The aim is to find, among 8 films that contain tellurium, a crystal whose ionisation energy equals 5.23 eV to within 0.04 eV. Candidates are evaluated successively by revTPSS calculations with VASP. All calculations were performed on structures previously relaxed at the r2SCAN level. The band gap of each candidate, known from earlier calculations, is listed below.

```
candidate          crystal structure    film  band gap (eV)
MgCd2Te2Se(11-20)               P3m1   8.9 Å           1.95
PbTe(010)                  NiAs type   7.7 Å           0.73
Sn3Te2Se(11-20)                P-3m1   8.7 Å           0.70
HgCdTe2(11-20)                   R3m   9.4 Å           1.10
MgHgTe2(11-20)                   R3m   4.6 Å           2.12
Sn3TeSe2(11-20)                P-3m1   8.7 Å           0.78
SnPb2Te2Se(100)                 Imm2   8.9 Å           0.59
MgTe2(110)                      Pa-3  12.4 Å           1.12
```

Within films that contain tellurium, a larger band gap has mostly been found together with a higher ionisation energy in previous results, and this observation informs which candidate is examined next. For the first candidate, PbTe(010), the calculation yields 4.85 eV. The value lies below the target. The next candidate, MgTe2(110), has a larger band gap of 1.12 eV and gives 4.90 eV. This result is too low, so a crystal with a larger band gap is chosen next: MgCd2Te2Se(11-20), with a band gap of 1.95 eV. It gives 5.59 eV. After three runs, no crystal satisfying the criterion was identified. The closest result is 4.90 eV for MgTe2(110). According to the guiding rule and the data collected, the sought crystal should exhibit a band gap between 1.12 eV and 1.95 eV, and none of the candidates not yet examined lies there.